This search seeks the biaxial strain in the (001) plane at which the minimum direct gap of Mg7SiN6 (Ibam) equals 1.774 eV within 0.010 eV, computed with PBE in VASP. The accessible settings are restricted to -1.6, -0.8, 0, +0.8 and +1.6 %.

The first run, at -1.6 %, gives 1.819 eV. The first run, at an extreme setting, gave a value too high, so only settings on one side remain. -0.8 % is next and gives 1.774 eV. This is within tolerance, and the search ends.